Among 11 crystals that contain germanium, one with a longitudinal speed of sound of 2.50 km/s, within 0.20 km/s, is sought. Each candidate gets its own SevenNet-l3i5 calculation in SevenNet.

Volume per atom of each candidate, from earlier calculations:

```
candidate	volume per atom (Å³)
LaTaGe2O8 (I-4m2)	13.0
Si5Ge6Sn (Cm)	23.0
V4Co2Ni2Si3Ge (Fmm2)	13.7
AgGeF6 (P-1)	14.3
ScGaSiGeO7 (P1)	11.7
CsRbGeF6 (P3m1)	18.9
W3Si2Ge4 (Fmm2)	14.8
Si3Ge5Sn2 (I-4m2)	24.6
Na4SiGeSO5 (Cm)	15.8
Ge3SnTe2S2 (Pm)	27.1
ZrHf3Si2Ge2 (Pm)	18.0
```

In crystals that contain germanium, volume per atom is a useful guide, since earlier results mostly pair a larger volume per atom with a lower longitudinal speed of sound.

A first calculation for Si3Ge5Sn2 gives 4.69 km/s.

Since the value is too high, Ge3SnTe2S2 is tried next for its larger volume per atom of 27.1 Å³. It gives 2.55 km/s.

Found after two runs: this crystal is within the tolerance of the target value.